# Screening crystals that contain cobalt by formation energy

Which of 10 crystals that contain cobalt gives a formation energy of -1.461 eV/atom? We accept results within 0.050 eV/atom. Calculations use PBEsol in VASP, one candidate at a time. We already have mean nearest-neighbour distances for all candidates from earlier calculations. They are listed below.

```
candidate,structure,mean nearest-neighbour distance (Å)
Al6Co3PtRu2,P4/mmm,2.5008
FeCo2Ni4Pt,P-4m2,2.4678
Co2Ni2As3P,Pmm2,2.3268
CoNiPt4,P4/mmm,2.5933
Fe2CoPdB2,Cm,2.0942
CoW,Pmma,2.5690
Fe8CoNi3,P-3m1,2.4655
FeCoNiPd,Pmm2,2.4817
LiCo2O4,spinel,1.8819
MgCo3O4,Amm2,1.9131
```

In earlier results for crystals that contain cobalt, candidates whose mean nearest-neighbour distance is larger mostly have a formation energy that is higher. We rely on this when choosing. The first candidate is FeCo2Ni4Pt. Its formation energy comes out as -0.047 eV/atom. Above target. The next choice is LiCo2O4, with a smaller mean nearest-neighbour distance of 1.8819 Å. Its result is -1.427 eV/atom. The result is close enough to the target. So this crystal is the one we wanted.